We search 10 crystals of space group P2/m for one whose shear modulus equals 230.3 GPa within 6.0 GPa. Each candidate in turn gets a calculation with PET-OMat-S in UPET 0.3.1.

The table below lists the volume per atom of every candidate, taken from earlier calculations.

| candidate | volume per atom (Å³) |
|---|---|
| Co3Ni4Pd | 11.430 |
| VCrW2N4 | 9.383 |
| TiTa2VSi4 | 16.254 |
| Ti3NbAl6Ni2 | 14.989 |
| Co2CuAgSn4 | 19.222 |
| LaAlGaAu3 | 20.259 |
| NbCrMo2N4 | 9.910 |
| TiTaAg2 | 17.500 |
| Mn6Ni5Pt | 12.836 |
| RbMg4ScAs4 | 24.258 |

Earlier results for crystals of space group P2/m show that those with a larger volume per atom mostly have a lower shear modulus, and this guides the choice of the next candidate. The first candidate, Co2CuAgSn4, gives 33.1 GPa. Too low, so we pick a crystal with a smaller volume per atom, namely NbCrMo2N4 at 9.910 Å³. It yields 191.3 GPa. A smaller volume per atom should raise the value, so we try VCrW2N4 (9.383 Å³) and find 226.2 GPa. This crystal is therefore the one the search looks for.